A search among crystals of space group P6/mmm for a chosen density

My question here is which of 11 crystals of space group P6/mmm reaches a density of 2.35 g/cm³, with a tolerance of 0.20 g/cm³. I answered it by calculating candidates one after another with r2SCAN in VASP. The candidates and their known mean atomic masses are as follows.

| candidate | mean atomic mass (u) |
|---|---|
| NbP2 | 51.6 |
| VP2 | 37.6 |
| TaP2 | 81.0 |
| NaAlAg3 | 74.7 |
| NaCu2 | 50.0 |
| Ag2Pb | 141.0 |
| LiC6 | 11.3 |
| LuCo6Ge6 | 74.2 |
| TlAs2 | 118.1 |
| ScNi3B2 | 40.4 |
| LaIr3Si2 | 128.6 |

To choose among the candidates, I rely on a trend seen in earlier results for crystals of space group P6/mmm: where the mean atomic mass is higher, the density is mostly higher as well.

The first candidate is NaAlAg3, with a density of 6.44 g/cm³.

The result is above the target. Moving to a lower mean atomic mass, I took LiC6, at 11.3 u, which gives 2.23 g/cm³.

That matches the target of 2.35 g/cm³, and the search among the crystals is complete.